To identify a crystal with an ionisation energy of 4.92 eV (tolerance 0.10 eV) among 9 films that contain oxygen, PBE calculations were run in VASP for one candidate at a time.

Previously calculated values of the band gap for the candidates are summarised below.

| candidate | crystal structure | film | band gap (eV) |
|---|---|---|---|
| ZrO2(100) | P4_2/nmc | 16.3 Å | 3.41 |
| LaAsO3(001) | P2_1/m | 18.2 Å | 2.66 |
| Sr2TiSnO6(100) | P4/mbm | 11.3 Å | 2.26 |
| ScPO4(110) | I4_1/amd | 4.7 Å | 4.04 |
| VCrO4(110) | Cmcm | 9.3 Å | 0.19 |
| FeSiO3(001) | C2/c | 9.9 Å | 0.22 |
| NbNO(110) | I4_1md | 8.4 Å | 1.75 |
| MgTiO3(100) | C2/m | 6.3 Å | 3.97 |
| CaO(001) | rock salt | 19.4 Å | 2.94 |

Earlier results for films that contain oxygen showed that those with a larger band gap mostly had a higher ionisation energy. This guided the choice of candidates.

For Sr2TiSnO6(100), the first crystal calculated, the result was 6.19 eV.

The value was above the target. A crystal with a smaller band gap, FeSiO3(001) at 0.22 eV, was calculated next and yielded 4.97 eV.

The calculation for FeSiO3(001) gave 4.97 eV, which met the target of 4.92 eV.